# Density of states near the Fermi level of Cu4Ag3Pt (Pmm2) as a function of share of Cu replaced by Pd

At which share of Cu replaced by Pd does the density of states near the Fermi level of Cu4Ag3Pt (Pmm2) come to 0.269 states/eV per atom, within 0.006 states/eV per atom? Calculations with optB88-vdW, performed in CP2K, are used to answer this. Prior to these calculations, all structures were relaxed with r2SCAN. Calculations are available only at the following settings: 0, 6.25, 12.5 and 25 %.

A first calculation at 6.25 % yields 0.287 states/eV per atom. This is above the target. As a single run does not show in which direction to move, a second run is made at 12.5 %. It gives 0.321 states/eV per atom. The result moved away from the target, so the direction is reversed. At 0 %, the value is 0.256 states/eV per atom. The target of 0.269 states/eV per atom lies between the results for the neighbouring settings 0 % and 6.25 %, but neither result is within the tolerance. The closest is 0 %, with 0.256 states/eV per atom. A straight line between the two results reaches the target at about 2.6 %.